The question here is which of 13 crystals that contain phosphorus has a shear modulus of 23.00 GPa, within 0.60 GPa. We calculate the shear modulus one candidate at a time, with GFN1-xTB in tblite.

Earlier calculations give the volume per atom of all candidates, collected in the following table.

```
candidate             volume per atom (Å³)
Al3Ga3As4P2 (Pmn2_1)                  22.4
Al2Ga2AsP3 (Pmm2)                     22.0
Al3As2P (C222)                        21.5
Al8As7P (Pmm2)                        21.6
In4SbP3 (I-42m)                       28.1
Ga4InAs2P3 (Cm)                       23.3
AlGa2In3P6 (P31m)                     23.9
Al3Ga3AsP5 (P1)                       22.0
AlGa3In2AsP5 (P1)                     23.3
AlGa3In2AsP5 (Cm)                     23.3
AlGaInP3 (C222)                       23.1
B3P2N (Imm2)                           9.7
In4AsP3 (P3m1)                        27.0
```

The search draws on a trend seen in earlier results for crystals that contain phosphorus: a larger volume per atom mostly comes with a lower shear modulus.

We start with In4SbP3, which gives 18.35 GPa.

The result is below the target. Next is In4AsP3, whose volume per atom is smaller at 27.0 Å³, and it comes out at 21.75 GPa.

That is too low, so we move to a crystal with a smaller volume per atom: Ga4InAs2P3, at 23.3 Å³. It gives 34.26 GPa.

We need to come down, so we try AlGa2In3P6, whose volume per atom of 23.9 Å³ is larger. The calculation gives 31.65 GPa.

This is where the search stops. Judging by the results and the guiding rule, a matching crystal would have a volume per atom somewhere between 23.9 Å³ and 27.0 Å³. Among the candidates not yet tried, none lies there. The closest result so far is 21.75 GPa, for In4AsP3.